Here the question is at what pressure the change in volume per atom of SnGeSiC (Pmm2) comes to -9.2 % within 0.4 %, and it is answered by r2SCAN calculations run in GPAW 26.7.0. Runs are restricted to 4, 8, 12 and 16 GPa.

A value of -3.7 % is obtained in the first run, at 4 GPa. The first run was made at one end of the available range, and its result was too high. Only settings on one side of it therefore remain, and the next run uses 12 GPa, which gives -9.3 %. That is close enough to -9.2 %, and the search concludes after two runs.